For MgSiP2 (I-42d), the strain along [110] under uniaxial stress is sought that yields a mean nearest-neighbour distance of 2.3059 Å, with a tolerance of 0.0008 Å. Answers are obtained from PBEsol calculations carried out with VASP 6.6.1. Calculations could be carried out only at -4.5, -3, -1.5 and 0 %.

The search starts at 0 % and returns 2.3218 Å.

The value obtained so far is too high. Since stretching a crystal usually moves its atoms apart, the next run used -1.5 %, which gave 2.3162 Å.

The straight line through the preceding two runs meets the target at roughly -4.3 %. At the nearest available setting, -4.5 %, the result is 2.3054 Å.

The result agrees with the target of 2.3059 Å within the tolerance, which concludes the search.